Target minimum direct gap of Ba2ZrTiO6 (Pmm2): scan over pressure

The task was to find the pressure at which the minimum direct gap of Ba2ZrTiO6 (Pmm2) reached 3.16 eV, within 0.01 eV. This was answered with calculations using r2SCAN+D3(BJ)-ATM in the unnamed code. The available settings were 0, 3, 6, 9 and 12 GPa, and no runs were made at other values.

The search began with a run at 0 GPa and a result of 3.20 eV. The first result, obtained at the end of the available range, was too high. Only one direction was left to search, and 3 GPa was tried next. It gave 3.16 eV. The value fell within the tolerance around the target of 3.16 eV, which ended the search.